**Search over thickness of a film with (110) faces for a chosen density of states near the Fermi level of Mo (bcc)**

Target: a density of states near the Fermi level of 0.83 states/eV per atom for Mo (bcc), within 0.01 states/eV per atom. Setting varied: thickness of a film with (110) faces. Each run is calculated with LDA (VWN) in FLEUR MaX-R8.1. A prior relaxation with r2SCAN provided the crystal structures for these calculations. The workflow accepts 4.5, 6.7, 8.9 and 11.1 Å as settings and no others.

At 6.7 Å, the first run yields 1.03 states/eV per atom. This is too high, and one run does not show which way to go. A second run at 8.9 Å gives 0.97 states/eV per atom. The last step was in the right direction but short of the target. The run at 11.1 Å yields 0.84 states/eV per atom. The run at 11.1 Å, with 0.84 states/eV per atom, meets the target of 0.83 states/eV per atom. In total the search needed three runs.